Finding a crystal with a required minimum direct gap among sheets that contain sulfur

We wish to identify which of 8 sheets that contain sulfur comes within 0.03 eV of a minimum direct gap of 1.70 eV. Each candidate is calculated separately in VASP 6.6.1 with PBE+D3.

For each candidate, the mean nearest-neighbour distance is known from earlier calculations and is shown below.

```
candidate,form,mean nearest-neighbour distance (Å)
ZnAl2S4,single layer,2.26
Ga2SeS,single layer,2.42
In2SeS,single layer,2.60
MgAl2S4,single layer,2.26
GaInS2,"turned 180°, S over Ga",2.45
BeSiCS,single layer,1.90
SnSeS,single layer,2.65
Al2SeS,single layer,2.39
```

For sheets that contain sulfur, earlier results suggest a simple rule: where the mean nearest-neighbour distance is larger, the minimum direct gap is mostly smaller. We let this rule guide the search.

We begin with Al2SeS. Its minimum direct gap comes out as 2.68 eV.

We are above the target, so we look for a larger mean nearest-neighbour distance. The choice falls on SnSeS, with 2.65 Å, which gives 1.37 eV.

Assuming a straight line through the two most recent points, the target should correspond to a mean nearest-neighbour distance of about 2.58 Å. We therefore calculate In2SeS, whose mean nearest-neighbour distance of 2.60 Å is closest, and obtain 1.71 eV.

Its value matches the target of 1.70 eV within the tolerance, so this crystal is the one we sought.